The aim is to find, among 12 crystals that contain silver, a crystal whose longitudinal speed of sound is 3.36 km/s to within 0.06 km/s. Each candidate is calculated in turn with PET-MAD-S 1.6 using UPET. The candidates and their volumes per atom, as obtained in earlier calculations, are as follows:

| candidate | volume per atom (Å³) |
|---|---|
| AlCdAgTe3 (Cm) | 32.18 |
| CuAgRhIr (P3m1) | 14.30 |
| TiTaAl3Ag (Amm2) | 16.20 |
| InCu3Ag2Sn2 (Pm) | 17.89 |
| LaAg3B2 (P6/mmm) | 15.86 |
| LiAgCl2 (P4/mmm) | 20.03 |
| Ag9AuBi2 (Cmmm) | 19.42 |
| NaAgSe (P4/nmm) | 21.93 |
| CuAg2AsSe4 (Ama2) | 23.75 |
| LuTa4AgO12 (P-1) | 13.52 |
| CuAgPdSn (Pmn2_1) | 16.21 |
| AgPdSnSb (P3m1) | 22.19 |

Since earlier results for crystals that contain silver show that a larger volume per atom mostly comes with a lower longitudinal speed of sound, that relation is used to decide which candidate to try.

The search begins with InCu3Ag2Sn2, for which the longitudinal speed of sound is 3.46 km/s. The result is too high, so a crystal whose volume per atom is larger comes next. That is LiAgCl2 (20.03 Å³), which gives 3.93 km/s. This is a step away from the target for LiAgCl2, which the rule of thumb did not predict, so the volume per atom is not the whole story. The search continues with the remaining candidates. As the result lies above the target, the search continues with CuAg2AsSe4, where the volume per atom is larger at 23.75 Å³, and obtains 2.96 km/s. The last two results, joined by a straight line, suggest a volume per atom of about 22.22 Å³. That makes AgPdSnSb the next choice, with 22.19 Å³, and it returns 3.22 km/s. Following a linear estimate based on the last two results, a volume per atom near 21.35 Å³ should hit the target. Among the candidates left, NaAgSe (21.93 Å³) is nearest and gives 3.37 km/s. That matches the target of 3.36 km/s, and the search ends after five runs.